Selecting among films that contain hafnium by ionisation energy

The task is to find which of 15 films that contain hafnium has an ionisation energy of 8.54 eV, within 0.10 eV. The ionisation energy is calculated for one candidate at a time with HSE06@PBE in GPAW. These calculations start from structures relaxed with another method, r2SCAN. The table below collects the band gap of all candidates, as obtained in earlier calculations.

```
candidate,crystal structure,film,band gap (eV)
ZrHf3O8(100),Cmmm,10.3 Å,4.593
ZrHfO4(001),P-42_1m,6.4 Å,5.890
ZrHfS4(100),I-4m2,7.6 Å,1.877
Sr2HfSiO6(110),Fm-3m,8.2 Å,2.772
MgHf2O5(010),Cmcm,10.3 Å,5.133
HfSnO4(100),Cmmm,10.2 Å,2.856
MgHfIn2O6(11-20),P-3m1,5.2 Å,3.310
Y2HfO5(001),Cmcm,5.4 Å,3.932
HfGeO4(010),Cmmm,6.6 Å,3.888
HfO2(100),Pca2_1,5.2 Å,5.936
Na2HfZnO4(010),C2/m,7.8 Å,3.229
K4HfCS6(010),Imm2,11.3 Å,2.837
HfSiC2(11-20),P3m1,5.0 Å,1.148
HfSe2(001),P2_1/c,13.2 Å,1.807
ZrHfSe4(010),P2_1/m,7.9 Å,1.789
```

Earlier results for films that contain hafnium show that those with a larger band gap mostly have a higher ionisation energy. The search uses this to choose the next candidate.

The first candidate is Y2HfO5(001), with an ionisation energy of 5.19 eV.

The result is too low, so the next candidate has a larger band gap: ZrHfO4(001), with 5.890 eV. It gives 7.54 eV.

To raise the result, the search moves to a larger band gap, choosing HfO2(100) (5.936 eV). Its result is 8.62 eV.

The value meets the target 8.54 eV within the tolerance, so this crystal is the result of the search.